**Finding the strain along [111] under uniaxial stress that gives BAs (zinc blende) a chosen band gap**

The aim is to find the strain along [111] under uniaxial stress that brings the band gap of BAs (zinc blende) to 1.253 eV, to within 0.005 eV. Calculations use GFN1-xTB in tblite. The available settings are 0, +1.5, +3 and +4.5 %, and runs are limited to these.

We start at +1.5 % and obtain 1.224 eV. Too low so far. To find the right direction, a second run at 0 % is made, giving 1.251 eV. This lies within the tolerance of the target, so the search ends after two runs.